To identify which of 13 crystals of space group P4/nmm reaches a net spin moment per atom of 0.295 μB, within 0.070 μB, the candidates are calculated in turn with PBEsol in FLEUR. Earlier calculations give the following values of the density of states near the Fermi level for the candidates.

```
candidate  DOS within 0.2 eV of the Fermi level (states/eV per atom)
PrAl2Au2                                                        3.00
CaMnSi                                                          0.75
Co2Ni                                                           1.08
Mn2As                                                           0.61
MnCdBi2                                                         0.65
SmPTe                                                           3.48
NiPd                                                            1.38
LaFeAsO                                                         0.48
MgMnGe                                                          0.55
CoNi                                                            1.25
LaMnPO                                                          0.58
Mn2Sb                                                           0.91
LaCoSi                                                          0.52
```

Among crystals of space group P4/nmm, a larger net spin moment per atom is mostly seen where the density of states near the Fermi level is higher, according to earlier results. This guides the selection. A net spin moment per atom of 1.295 μB is obtained for the first candidate, Co2Ni. As the value is too high, LaFeAsO is calculated next, its density of states near the Fermi level being lower at 0.48 states/eV per atom. The result is 0.000 μB. Linear estimation from the last two results gives a density of states near the Fermi level of about 0.62 states/eV per atom. The nearest remaining candidate, Mn2As (0.61 states/eV per atom), is calculated and gives 1.627 μB. Too high a value is obtained, so the search moves to a lower density of states near the Fermi level. For LaCoSi, with 0.52 states/eV per atom, the result is 0.095 μB. The value lies below the target. The next candidate, LaMnPO, has a higher density of states near the Fermi level (0.58 states/eV per atom) and yields 0.319 μB. This crystal matches the target of 0.295 μB, and the search is stopped.